**Finding the thickness of a film with (11-20) faces that gives VSiC2 (R3m) a wanted work function**

For VSiC2 (R3m), we look for the thickness of a film with (11-20) faces that brings the work function to 4.569 eV, within 0.010 eV. Each setting is calculated with PBEsol, using GPAW. Only the following settings can be run: 4.6, 6.2, 7.7 and 9.2 Å.

At 4.6 Å the result is 4.801 eV.

First run: extreme setting, value too high. Only the settings on one side remain, so 7.7 Å comes next. Result: 4.515 eV.

The runs at 4.6 Å and 7.7 Å lie on either side of the target. We choose 6.2 Å between them and obtain 4.571 eV.

With this, the target 4.569 eV is met within the tolerance. The search is complete.